### Selecting among crystals of space group C2 that contain oxygen by minimum direct gap

Among 10 crystals of space group C2 that contain oxygen, we searched for one with a minimum direct gap of 3.14 eV, within 0.10 eV, calculating the minimum direct gap with LDA in CP2K for one candidate at a time. Structural relaxation had been performed beforehand with PBE.

The previously known mean atomic mass of the candidates is tabulated below.

| candidate | mean atomic mass (u) |
|---|---|
| Si2SnCO8 | 26.24 |
| ZrSiO4 | 30.55 |
| Na4ZrCO6 | 24.27 |
| V2ZnO6 | 29.25 |
| Sc4Se2SO3 | 41.78 |
| Si2GeSnO8 | 31.29 |
| YScSi2O7 | 27.46 |
| SiO2 | 20.03 |
| SiGeO4 | 27.45 |
| SnSiO4 | 35.13 |

Among crystals of space group C2 that contain oxygen, a higher mean atomic mass had mostly gone with a smaller minimum direct gap in earlier results, and this was used to select the next candidate.

First, 2.72 eV was obtained for SnSiO4. As the result was too low, Si2GeSnO8 followed, with a lower mean atomic mass of 31.29 u. It gave 3.16 eV. This crystal was therefore identified as the one sought, and the search ended after two runs.